At which biaxial strain in the (0001) plane does the strain normal to the plane of Ga5InSbAs5 (P3m1) come to 0.821 %, within 0.100 %? This is found out here by a series of calculations with LDA, carried out in VASP. Calculations can be run only at the following settings: -2.4, -1.2, +1.2 and +2.4 %.

The search is started at -1.2 %, where 0.589 % is obtained. A value that is too low has been obtained. As a crystal that is stretched in a plane usually gets thinner across it, the next run is made at -2.4 %. This run yields 1.135 %. For the target of 0.821 %, the two neighbouring settings -2.4 % and -1.2 % bracket the value, but each misses it by more than the tolerance. The closest result is therefore taken: 0.589 %, obtained with -1.2 %. A linear estimate places the target at about -1.7 %.